A target change in volume per atom among point defects in crystals that contain selenium

Using PBE+D3(BJ) in VASP 6.6.1, I calculate the change in volume per atom of one candidate at a time until one of 8 point defects in crystals that contain selenium reaches 1.396 %, within 0.200 %. From earlier calculations I already know the distance to the site's neighbours of each candidate:

<table>
<tr><th>candidate</th><th>crystal structure</th><th>defect</th><th>mean distance to neighbours (Å)</th></tr>
<tr><td>ZnPbSeS</td><td>P3m1</td><td>Sb-doped, cell of 32 atoms</td><td>2.693</td></tr>
<tr><td>TiSnSe4</td><td>P3m1</td><td>As-doped, cell of 24 atoms</td><td>2.572</td></tr>
<tr><td>PtSnSe4</td><td>P-3m1</td><td>N-doped, cell of 24 atoms</td><td>2.166</td></tr>
<tr><td>ZrTiSe4</td><td>P2/m</td><td>25% Bi, −1.5% biaxial strain in the (100) plane</td><td>3.000</td></tr>
<tr><td>PtSn2Se5S</td><td>Cm</td><td>20% As</td><td>2.658</td></tr>
<tr><td>Pt4Te3Se3S2</td><td>P3m1</td><td>As-doped, cell of 36 atoms</td><td>2.486</td></tr>
<tr><td>MoSeS</td><td>P-6m2</td><td>Cl-doped, cell of 36 atoms</td><td>2.484</td></tr>
<tr><td>WMoSeS3</td><td>P3m1</td><td>P-doped, cell of 24 atoms</td><td>2.407</td></tr>
</table>

Within point defects in crystals that contain selenium, the earlier data show that a larger distance to the site's neighbours usually means a larger change in volume per atom. This guides which crystal I look at next. The first candidate is ZrTiSe4 with 25% Bi. Its change in volume per atom comes out as 7.311 %. The result lies above the target. Next I take As-doped TiSnSe4, with a smaller distance to the site's neighbours of 2.572 Å, and obtain -1.513 %. A linear estimate based on the last two results points to a distance to the site's neighbours of about 2.713 Å. With 2.693 Å, Sb-doped ZnPbSeS is the closest candidate left. It gives -1.185 %. After three runs, I end the search here. Going by the results so far and the rule I used to choose candidates, the crystal I am looking for should have a distance to the site's neighbours between 2.693 Å and 3.000 Å. None of the crystals I have not yet tried falls in that range. The closest I came was Sb-doped ZnPbSeS, with -1.185 %.